This search looks for the share of As replaced by P at which AlAsO4 (P3_121) has a mean nearest-neighbour distance of 1.713 Å, within 0.007 Å. Each run uses MACE-MPA-0 in MACE 0.3.16. Runs are available only at 0, 33.3, 66.7 and 100 %.

At 66.7 %, the first run gives 1.620 Å. The value is below the target. The direction is not yet known. A second run at 33.3 % gives 1.667 Å. A linear estimate from the last two runs puts the target near 1 %. The closest setting is 0 %, which gives 1.716 Å. The target of 1.713 Å is reached within the tolerance. The search ends here after three runs.

The following table gives every run from the text above. The rows follow the order of the runs.

```
share replaced (%)  mean nearest-neighbour distance (Å)
66.7                                              1.620
33.3                                              1.667
0                                                 1.716
```